Goal: among 9 crystals of three elements, a crystal with a density of 4.094 g/cm³ (within 0.070 g/cm³). Each candidate was run singly with PBE in Quantum ESPRESSO.

Known beforehand, the mean atomic mass of each candidate is listed below.

| candidate | structure | mean atomic mass (u) |
|---|---|---|
| TaRuSe4 | P2_1/c | 99.7 |
| SiSn3O8 | P2/m | 42.7 |
| SnSiO3 | R32 | 39.0 |
| Cd2SeS | R3m | 84.0 |
| NaYBi | I4/mmm | 107.0 |
| Rb2Zr2O5 | P4/mmm | 48.2 |
| Al2CuRh | P4mm | 55.1 |
| GaInSe3 | R-3 | 84.3 |
| Zr3Si3N8 | Pm | 33.6 |

Among crystals of three elements, a higher mean atomic mass had mostly gone with a higher density in earlier results. The search was steered by this. Started with Al2CuRh, which gave 6.528 g/cm³. The last result was above the target. Next was SnSiO3, chosen for its lower mean atomic mass of 39.0 u, and it gave 5.607 g/cm³. Above target, so the search went to Zr3Si3N8, whose mean atomic mass of 33.6 u is lower. Result: 4.089 g/cm³. With 4.089 g/cm³, Zr3Si3N8 was close enough to 4.094 g/cm³. The search ended after three runs.